The density of Nb4VC5 (R-3m) as a function of biaxial strain in the (11-20) plane

At what biaxial strain in the (11-20) plane does Nb4VC5 (R-3m) attain a density of 7.68 g/cm³, to within 0.02 g/cm³? Calculations with PBEsol in the unnamed plane-wave code are used to answer this. Calculations are available only at the following settings: -1, 0, +1 and +2 %.

At 0 %, the initial calculation yields 7.58 g/cm³. So far the value is too low. It is known that stretching a crystal usually lowers its density. The search therefore moves to -1 %, and the result is 7.68 g/cm³. The result lies within the tolerance, so the search is concluded.